# MoP (WC type): setting the volume per atom by means of the strain along [1-100] under uniaxial stress

Which strain along [1-100] under uniaxial stress brings the volume per atom of MoP (WC type) to 13.91 Å³, within 0.01 Å³, was established by successive LDA calculations with CP2K. Calculations are available only at -1.5, -0.75, 0, +0.75 and +1.5 %, so the search is confined to these settings.

The search begins at 0 %, where the value is 13.97 Å³. It is known that stretching a crystal usually gives it more volume. As the result so far was too high, the search continued with -0.75 %, yielding 13.91 Å³. That result falls within the tolerance, which brought the search to an end.